Of 13 crystals of space group P3m1, the one whose band gap equals 0.419 eV to within 0.060 eV is to be identified. Calculations are done singly, with AM05 using SIESTA 5.4.2. Structural relaxation was carried out separately, with PBEsol, before the present calculations. The following table gives the known mean atomic mass of each candidate.

| candidate | mean atomic mass (u) |
|---|---|
| AlGa3In2P6 | 54.3 |
| Mg2HgSeS2 | 65.4 |
| Ni7Si2Ge2 | 55.7 |
| Si3Ge2C | 40.3 |
| AlGa3In2As6 | 76.3 |
| Cd2Hg2Te3Se | 136.0 |
| TiSiC2 | 25.0 |
| AlGa3In2N6 | 45.8 |
| Al5InN6 | 27.8 |
| Ge3TeSeS | 76.1 |
| AlGa3In2Sb6 | 99.7 |
| Al3NiPt | 66.9 |
| GaAlN2 | 31.2 |

For crystals of space group P3m1, previous results indicate that the band gap is mostly smaller when the mean atomic mass is higher. This is used to order the candidates.

For Mg2HgSeS2, the first candidate, the calculation gave 0.874 eV. The result exceeds the target. The next candidate is therefore AlGa3In2As6, whose mean atomic mass is higher at 76.3 u. Its result was 0.151 eV. Drawing a straight line through the previous two results pointed to a mean atomic mass of about 72.3 u. Among those left, Ge3TeSeS (76.1 u) was closest. Its result was 0.393 eV. The result matches the target of 0.419 eV, so this is the crystal that was looked for. The search took three runs.